This section determines the pressure at which MgCuO2 (P4mm) has a mean nearest-neighbour distance of 1.9371 Å, within 0.0020 Å, using rev-vdW-DF2 in VASP. For this search, the permitted settings are 0, 4, 8 and 16 GPa and no others.

With the first setting, 16 GPa, the value is 1.9220 Å.

It is known that pressure usually brings the atoms closer together. As the current value is too low, the next setting is 4 GPa, and it gives 1.9484 Å.

According to a straight line through the last two runs, about 9.1 GPa should meet the target. The run at 8 GPa, the closest setting, gives 1.9371 Å.

The target of 1.9371 Å is met within the tolerance, and no further runs are needed.